**Finding the biaxial strain in the (0001) plane at which WMoSe2S2 (P-6m2) has a given strain normal to the plane**

Find the biaxial strain in the (0001) plane for which the strain normal to the plane of WMoSe2S2 (P-6m2) equals 0.204 %, within 0.040 %. The calculations use r2SCAN+D3(BJ)-ATM and run in the unnamed plane-wave code. The runs can be done at -1, -0.5, +0.5 and +1 %. No other settings are possible.

Start with -1 %. The calculation returns 0.432 %. We have a value that is too high. It is known that a crystal that is stretched in a plane usually gets thinner across it. This points to +0.5 % as the next setting. That run gives -0.211 %.

By a linear estimate, the target is reached at about -0.47 %. We take -0.5 %, the nearest setting. The run gives 0.215 %. That is within the tolerance, and no further run is needed.